The density of Ge6Te3Se2S (C2) depends on the biaxial strain in the (001) plane. The aim is a value of 5.499 g/cm³, within 0.006 g/cm³. The runs use MACE-MPA-0 in MACE. Calculations are available only at -1, -0.5, 0, +0.5 and +1 %.

The first run is at −1 %. It gives 5.528 g/cm³. A result that is too high calls for a change of setting. The change is chosen because stretching a crystal usually lowers its density. −0.5 % is taken next. It yields 5.499 g/cm³. The target of 5.499 g/cm³ is reached within the tolerance. The search ends after two runs.